The task is to find the biaxial strain in the (0001) plane at which the band gap of SiO2 (P3_121) reaches 7.80 eV, within 0.01 eV. We answer this with HSE06@PBE calculations in GPAW. The crystal structures were relaxed beforehand with PBEsol, a different method from the one used for these values. In this workflow the setting can take the values -3, -2, -1 and 0 % and nothing in between.

A first run at 0 % yields 7.69 eV.

Since the first run already sat at one end of the range and fell short, the search can only continue in one direction. The next run uses -1 % and returns 7.75 eV.

Drawing a straight line through the last two results, we expect the target near -1.8 %. We run the closest available setting, -2 %, and get 7.80 eV.

That is close enough: 7.80 eV at -2 %. The search is finished after three runs.